Screening point defects in crystals that contain arsenic for a target defect formation energy

To find a defect formation energy of 1.638 eV, within 0.100 eV, among 11 point defects in crystals that contain arsenic, we calculate the defect formation energy of single candidates in turn, with PBEsol in GPAW.

For each candidate, the table lists the maximum shift of a host atom from earlier calculations.

```
candidate  crystal structure                                             defect  max. shift of a host atom (Å)
AlGaSbAs                 R3m                Ga-on-As antisite, cell of 28 atoms                           0.09
In2AsP                    Pm   P-on-In antisite (site 6 of 6), cell of 24 atoms                           0.22
Ga5InAs6                P31m         Ga vacancy (site 2 of 2), cell of 35 atoms                           0.33
Al2AsP                   R3m                  Li interstitial, cell of 29 atoms                           0.06
Ge3As4                  P31c  As-on-Ge antisite (site 2 of 2), cell of 28 atoms                           0.36
Ga3In2As5               Imm2                  Ga interstitial, cell of 31 atoms                           0.27
BAs                        –                As vacancy, sheet, cell of 31 atoms                           0.70
NbMoAs2                P-3m1  As-on-Nb antisite (site 2 of 2), cell of 32 atoms                           0.24
SrZrAs2                 R-3m                Zr-on-Sr antisite, cell of 28 atoms                           0.18
AlGa5As6                P3m1         As vacancy (site 3 of 6), cell of 47 atoms                           0.65
GaInAs2                  R3m                Ga-on-In antisite, cell of 28 atoms                           0.13
```

A useful guide comes from earlier results for point defects in crystals that contain arsenic. Those with a larger maximum shift of a host atom mostly have a higher defect formation energy, so we pick candidates with this in mind.

Starting with the Ga interstitial in Ga3In2As5, we obtain 2.130 eV. Since we are above the target, we choose a crystal with a smaller maximum shift of a host atom. The P-on-In antisite in In2AsP, at 0.22 Å, gives 1.855 eV. A linear estimate from the last two results points to a maximum shift of a host atom of about 0.18 Å. Of those left, the Zr-on-Sr antisite in SrZrAs2 is nearest at 0.18 Å. It gives 0.774 eV. With three runs completed, the search has found nothing, and it is worth seeing why it stops. The rule guiding the search, applied to the results so far, calls for a maximum shift of a host atom between 0.18 Å and 0.22 Å when aiming at 1.638 eV. No untried candidate falls between those values. The closest we came was 1.855 eV, for the P-on-In antisite in In2AsP.